Selection by volume per atom within a set of crystals of space group P6/mmm

We look for a crystal among 13 crystals of space group P6/mmm whose volume per atom is 33.3 Å³, to within 1.0 Å³. Each candidate is calculated in turn, using PBE in the unnamed plane-wave code. The known mean atomic mass of each candidate is given in the following table.

\begin{tabular}{lr}
\hline
candidate & mean atomic mass (u) \\
\hline
SbTe2I & 126.0 \\
SbS3 & 54.5 \\
Be5Ir & 39.5 \\
HfW & 181.2 \\
SbO5 & 33.6 \\
BeSe5 & 67.3 \\
BAs2 & 53.6 \\
In5O & 98.3 \\
Mg2SO & 24.2 \\
Ga2Sb & 87.1 \\
Ca4Zn3 & 50.9 \\
Cu4W & 87.6 \\
Sc2GaSbAs2 & 71.9 \\
\hline
\end{tabular}

Among crystals of space group P6/mmm, a higher mean atomic mass mostly goes with a larger volume per atom. The search uses this rule to choose the next candidate.

The calculation for In5O comes first. It yields 44.8 Å³. The result exceeds the target. So we choose SbS3, whose mean atomic mass is lower at 54.5 u. Its result is 21.5 Å³. From a linear estimate through the last two points, the target lies at a mean atomic mass of about 76.7 u. Sc2GaSbAs2, at 71.9 u, comes closest and returns 39.3 Å³. A straight line through the last two results puts the target at a mean atomic mass of about 66.0 u. Of the crystals left, BeSe5 comes nearest with 67.3 u, and it gives 33.1 Å³. This crystal fulfils the target of 33.3 Å³. The search is complete.